GaAlN2 (P3m1): minimum direct gap against strain along [0001] under uniaxial stress

Aim: find the strain along [0001] under uniaxial stress at which GaAlN2 (P3m1) has a minimum direct gap of 2.71 eV, within 0.01 eV. Method: PBE, run in PySCF 2.15.1. Geometries come from an earlier relaxation with PBEsol. Calculations are limited to 0, +1, +2 and +3 %.

First run at +3 %: the result is 2.61 eV.

Since the first run sat at the edge of the available settings and its value was too low, the remaining settings all lie on one side. Of these, +2 % is tried next and gives 2.71 eV.

That meets the target of 2.71 eV within the tolerance, so no further runs are needed.